## Which crystal to pick among crystals of space group R3m for a target minimum direct gap

The goal here is to find, among 12 crystals of space group R3m, one with a minimum direct gap of 0.6 eV, within 0.1 eV. Candidates were calculated one after another with r2SCAN in the unnamed plane-wave code.

For reference, here is the formation energy of every candidate, taken from previous calculations.

\begin{tabular}{lr}
\hline
candidate & formation energy (eV/atom) \\
\hline
AlIn4As5 & -0.42 \\
MgZn4Te5 & -0.65 \\
ZnBe3Te2S2 & -0.71 \\
B4P3N & -0.32 \\
ZnInAsSe & -0.57 \\
AlGaIn2N4 & -0.50 \\
Cd5Te4Se & -0.59 \\
ZnSnAsP & -0.23 \\
Zn2CdHgTe4 & -0.45 \\
Al2O3 & -3.20 \\
Si7Sn3 & 0.16 \\
ZrHf2SnO8 & -3.18 \\
\hline
\end{tabular}

Earlier data on crystals of space group R3m point the way here. Those with a higher formation energy mostly show a smaller minimum direct gap.

The first candidate is MgZn4Te5, whose minimum direct gap comes out at 1.8 eV. Since the value is too high, the next candidate should have a higher formation energy. That is Si7Sn3, at 0.16 eV/atom, and it yields 0.4 eV. Drawing a straight line through the two most recent results gives a formation energy of roughly 0.04 eV/atom. Among those left, ZnSnAsP (-0.23 eV/atom) is nearest, and its result is 0.2 eV. Here ZnSnAsP moved the result away from the target, against expectation from the rule of thumb. The formation energy alone does not settle it, and we go on. Since the value is too low, the next candidate should have a lower formation energy. That is AlGaIn2N4, at -0.50 eV/atom, and it yields 0.9 eV. A straight line through the last two results puts the target at a formation energy of about -0.38 eV/atom. Of the crystals left, AlIn4As5 comes nearest (-0.42 eV/atom), and it gives 0.4 eV. The value falls short, which points to a crystal with a lower formation energy. Next is Zn2CdHgTe4 (-0.45 eV/atom), giving 0.6 eV. This crystal meets the target of 0.6 eV and is the one we wanted. The search took six runs.